Calculations with PBE in GPAW 26.7.0 are carried out at several settings of biaxial strain in the (001) plane in order to determine where the minimum direct gap of K2TiHgTe4 (I-42m) reaches 1.19 eV, within 0.02 eV. The set of admissible settings is restricted to -4.5, -3, -1.5 and 0 %.

An initial calculation at 0 % yields 1.27 eV.

With the first run placed at the limit of the range and its value above the target, the choice of direction is fixed. The workflow proceeds to -3 %, for which the result is 1.08 eV.

On a linear estimate from the last two runs, the target lies near -1.3 %. The closest setting available is -1.5 %, and the result there is 1.18 eV.

This value agrees with the target of 1.19 eV within the tolerance, so no further run is required.